Task: among 11 crystals that contain hafnium, find one with a band gap of 4.1 eV ± 0.2 eV. Each candidate is calculated separately with WC in Quantum ESPRESSO. Before the property calculations, each structure was relaxed with LDA.

The mean atomic mass of each candidate, known beforehand, is listed below.

```json
[
  {"candidate": "Sr2ZrHfS2O4 (I4/m)", "mean atomic mass (u)": 57},
  {"candidate": "ZrHfO4 (Pmmn)", "mean atomic mass (u)": 56},
  {"candidate": "Zr3HfPb4S12 (Pm)", "mean atomic mass (u)": 83},
  {"candidate": "ZrHfPb2S6 (Pmc2_1)", "mean atomic mass (u)": 88},
  {"candidate": "Hf2TiSiO8 (I-4m2)", "mean atomic mass (u)": 47},
  {"candidate": "Sr2HfTiO6 (Amm2)", "mean atomic mass (u)": 50},
  {"candidate": "HfWO5 (Pmn2_1)", "mean atomic mass (u)": 63},
  {"candidate": "ZrHfSiGe (Pmm2)", "mean atomic mass (u)": 93},
  {"candidate": "HfPbS3 (Pnma)", "mean atomic mass (u)": 96},
  {"candidate": "HfNb2VN4 (P2/m)", "mean atomic mass (u)": 59},
  {"candidate": "ZrHf3Pb4S12 (Pm)", "mean atomic mass (u)": 92}
]
```

Among crystals that contain hafnium, a higher mean atomic mass has mostly gone with a smaller band gap in earlier results, and the search uses this.

1. The calculation for Sr2HfTiO6, the first candidate, yields 2.6 eV.
2. Since that is too low, Hf2TiSiO8, with a lower mean atomic mass of 47 u, is next. Result: 3.9 eV.

This crystal is the one sought, and the search ends here.